Using HSE06@PBE in GPAW, I calculate the band gap of one candidate at a time until one of 11 crystals that contain selenium reaches 0.928 eV, within 0.070 eV. All structures come from an earlier relaxation with PBE.

The table below gives the mean atomic mass of each candidate, which is known in advance.

<table>
<tr><th>candidate</th><th>structure</th><th>mean atomic mass (u)</th></tr>
<tr><td>Ga2Tl2Te3Se</td><td>Fmm2</td><td>126.2</td></tr>
<tr><td>Pb2SeS</td><td>P4mm</td><td>131.4</td></tr>
<tr><td>CaSe</td><td>rock salt</td><td>59.5</td></tr>
<tr><td>ZnSe</td><td>P4_2/mnm</td><td>72.2</td></tr>
<tr><td>Ga2Se2S</td><td>P1</td><td>65.9</td></tr>
<tr><td>AlAgSeS</td><td>Cc</td><td>61.5</td></tr>
<tr><td>Mg8TeSe3S4</td><td>P3m1</td><td>42.9</td></tr>
<tr><td>Cs2Se5</td><td>P2_12_12_1</td><td>94.4</td></tr>
<tr><td>Mg3HgSeS3</td><td>P3m1</td><td>56.1</td></tr>
<tr><td>Pb3Te2Se</td><td>P-3m1</td><td>159.3</td></tr>
<tr><td>ZrHf2SnSe8</td><td>P1</td><td>99.9</td></tr>
</table>

Earlier results for crystals that contain selenium show that those with a higher mean atomic mass mostly have a smaller band gap. I use this to guide my choice.

1. I begin the search with Mg3HgSeS3 and obtain a band gap of 1.619 eV.
2. To bring the value down, I go to a crystal with a higher mean atomic mass: Cs2Se5 (94.4 u). It gives 1.906 eV.
3. For Cs2Se5 the result went against the rule of thumb and away from the target. This tells me that more than the mean atomic mass matters, and I go on with the search. To bring the value down, I go to a crystal with a higher mean atomic mass: Pb2SeS (131.4 u). It gives 0.801 eV.
4. A straight line through the last two results puts the target at a mean atomic mass of about 127.1 u. Of the crystals left, Ga2Tl2Te3Se comes nearest, with 126.2 u, and it gives 0.910 eV.

That matches the target of 0.928 eV, and I stop after four runs.